# Finding the right biaxial strain in the (0001) plane for a target density of In3AsP2 (P3m1)

For In3AsP2 (P3m1), which biaxial strain in the (0001) plane brings the density to 5.137 g/cm³, give or take 0.005 g/cm³? We find out by running PBEsol in VASP. Keep in mind that the runs are limited to -1.5, -1, -0.5 and 0 %.

At 0 %, the first result is 5.063 g/cm³.

So far the result is too low. We know that stretching a crystal usually lowers its density. That points us to -1 %, and this run gives 5.134 g/cm³.

This lands close enough to 5.137 g/cm³, and we stop.